Which of the crystals that contain selenium has the wanted Sommerfeld coefficient

Target: a Sommerfeld coefficient of 1.97 mJ/(K²·mol of atoms), within 0.10 mJ/(K²·mol of atoms), among 8 crystals that contain selenium. Candidates are computed in turn with PBEsol+DMFT in w2dynamics. Before these calculations, the crystal structures had been relaxed with rev-vdW-DF2. DMFT describes the paramagnet at 600 K.

Earlier calculations give the maximum instantaneous d-shell moment of each candidate:

| candidate | max. instantaneous moment of a d shell (μB) |
|---|---|
| NbSeS (R-3m) | 1.71 |
| VSe2 (R3m) | 1.92 |
| CrCu2Se4 (P-42m) | 1.94 |
| HfVSe4 (P-3m1) | 2.01 |
| VSeS (R-3m) | 1.90 |
| NbSe2 (R3m) | 1.72 |
| CrNi2Se4 (P-42m) | 1.98 |
| VSe2 (CdI2 type) | 1.92 |

Among crystals that contain selenium, those whose maximum instantaneous d-shell moment is larger have mostly shown a larger Sommerfeld coefficient in earlier results. The search uses this as a guide.

The first candidate, CrNi2Se4, gives 4.14 mJ/(K²·mol of atoms). To come down, the next choice is VSeS, whose maximum instantaneous d-shell moment of 1.90 μB is smaller. It gives 3.06 mJ/(K²·mol of atoms). This is too high. The next candidate should have a smaller maximum instantaneous d-shell moment. NbSe2, at 1.72 μB, gives 1.97 mJ/(K²·mol of atoms). That matches the target of 1.97 mJ/(K²·mol of atoms), so this is the crystal sought, found after three runs.